**Determination of the biaxial strain in the (110) plane that yields a prescribed minimum direct gap in CdS (zinc blende)**

The aim is a minimum direct gap of 1.88 eV for CdS (zinc blende), with a tolerance of 0.01 eV. The required biaxial strain in the (110) plane is located by a series of HSE06@PBE calculations in GPAW. The geometries used here had been obtained beforehand by relaxation with PBEsol. The settings considered here are restricted to 0, +0.75, +1.5 and +2.25 %.

At 0 %, a value of 2.04 eV is obtained.

Since the result at the outermost setting already exceeded the target, only settings on one side were left. The calculation was then repeated with +0.75 %, which gave 1.98 eV.

A straight line through the last two runs reaches the target at about +2.00 %. The nearest available setting, +2.25 %, gives 1.85 eV.

With the target lying between the values at +0.75 % and +2.25 %, the next calculation is performed at +1.5 % and results in 1.92 eV.

Between the neighbouring settings +1.5 % and +2.25 %, the computed values pass the target of 1.88 eV, but neither is within the tolerance. The smallest deviation is found for +2.25 %, at 1.85 eV. Interpolating linearly between the two gives an estimate of about +1.93 % for the target.